Suppose we need a crystal with a density of 1.9 g/cm³, within 0.2 g/cm³, and we have 14 crystals that contain aluminium to choose from. The density is calculated with r2SCAN in GPAW, one candidate at a time.

The table below gives the mean atomic mass of each candidate, a value we already know before the search begins.

```
candidate          mean atomic mass (u)
AlInAs2 (P-3m1)                   72.91
Al3BP4 (P-43m)                    26.96
CaAlInTe2S2 (C2)                  71.60
AlInHgTe2S2 (C2)                  94.53
Al2CoPt (Heusler)                 76.99
YScAlN3 (P3m1)                    33.81
AlGaS3 (C2/m)                     38.58
AlGa2P2N (I-4m2)                  40.40
AlGaH6 (Imma)                     12.84
AlGaInAs3 (Cm)                    72.72
AlIn2SbN2 (P3m1)                  67.73
Li2AlPt (F-43m)                   58.99
TiAl (P4/mmm)                     37.42
LaLuAl2O6 (P-3m1)                 46.38
```

Earlier results for crystals that contain aluminium show that those with a higher mean atomic mass mostly have a higher density as well, and we can use this to guide our choice.

To get started, we calculate AlInAs2 and obtain 5.9 g/cm³.

The result is too high. Following our rule, we turn to Al3BP4, which has a lower mean atomic mass of 26.96 u, and obtain 2.5 g/cm³.

Estimate by straight line: mean atomic mass ≈ 18.85 u. Next AlGaH6 (12.84 u): 1.8 g/cm³.

That is close enough to 1.9 g/cm³, which makes this crystal the one we wanted. We needed three runs to find it.